### Adjusting pressure to obtain a given lattice parameter c for Si4SnC5 (R3m)

The question is at which pressure the lattice parameter c of Si4SnC5 (R3m) reaches 38.54 Å, within 0.03 Å. I answer it with PET-MAD-S 1.6 calculations in UPET. The set of settings I can compute is fixed to 0, 3, 6, 9 and 12 GPa, and no other setting can be checked.

My first calculation is at 0 GPa, with a result of 39.22 Å. The result so far is too high. Since pressure usually shortens the lattice parameters, I move to 3 GPa, which gives 39.04 Å.

Drawing a straight line through the last two runs puts the target at roughly 11.3 GPa. I take 12 GPa, the nearest available, and get 38.54 Å. That meets the target of 38.54 Å within the tolerance, and the search ends after three runs.

The table below lists all runs described above, in the order in which I made them.

| pressure (GPa) | c (Å) |
|---|---|
| 0 | 39.22 |
| 3 | 39.04 |
| 12 | 38.54 |